For ScAuSn (half-Heusler), the lattice parameter a depends on the share of Sn replaced by Ge. Using SCAN in VASP 6.6.1, we search for the share of Sn replaced by Ge that gives 6.305 Å, within 0.010 Å. Consider only 0, 25, 50, 75 and 100 %, since runs at any other setting are not possible here.

Start with 0 %. The result is 6.412 Å. At the outermost setting the value is too high. The remaining candidates all lie on one side, and the next is 50 %. This run gives 6.308 Å. This lies within the tolerance, and the search ends.